The task: among 9 films with (11-20) faces that contain chlorine, find one with an ionisation energy of 6.6 eV, within 0.1 eV. Each candidate is calculated in turn with PBEsol in VASP. Below is the mean nearest-neighbour distance of each candidate, taken from earlier calculations.

| candidate | crystal structure | film | mean nearest-neighbour distance (Å) |
|---|---|---|---|
| Mg2AsCl(11-20) | R3m | 10.9 Å | 2.5679 |
| Ag2BrCl(11-20) | R-3m | 3.9 Å | 2.5132 |
| Li3AgPCl(11-20) | R3m | 10.6 Å | 2.3945 |
| Cd2AsCl(11-20) | P3m1 | 6.6 Å | 2.5516 |
| RbBa2PCl2(11-20) | P-6m2 | 4.5 Å | 3.0367 |
| K2BrCl(11-20) | R-3m | 6.8 Å | 3.1223 |
| Ca2SbCl(11-20) | P3m1 | 6.9 Å | 2.7984 |
| LiAgCl2(11-20) | R3m | 8.0 Å | 2.3482 |
| Ba2PCl(11-20) | R-3m | 6.9 Å | 3.0676 |

For films with (11-20) faces that contain chlorine, earlier results help. When the mean nearest-neighbour distance is larger, the ionisation energy is mostly lower. The choice follows this trend.

1. First up: Ca2SbCl(11-20), with an ionisation energy of 3.9 eV.
2. This falls short. A smaller mean nearest-neighbour distance should help, so Li3AgPCl(11-20) is tried. Its mean nearest-neighbour distance is 2.3945 Å, its result 4.4 eV.
3. Too low. We move to a smaller mean nearest-neighbour distance and pick LiAgCl2(11-20) (2.3482 Å). The result is 6.5 eV.

This is within the tolerance. It is the crystal we were looking for.